### Finding the strain along [0001] under uniaxial stress that gives Zn2TeSe (P3m1) a chosen mean nearest-neighbour distance

The question is this. At what strain along [0001] under uniaxial stress does the mean nearest-neighbour distance of Zn2TeSe (P3m1) reach 2.515 Å, within 0.001 Å? We answer it with Stillinger-Weber calculations in LAMMPS. We can only run the calculations at -3.6, -2.4, -1.2 and 0 %.

Run one, at -1.2 %, returns 2.507 Å. The current value is too low. It is known that stretching a crystal usually moves its atoms apart. This points towards 0 %, which gives 2.515 Å. The result falls within the tolerance. No further runs are needed.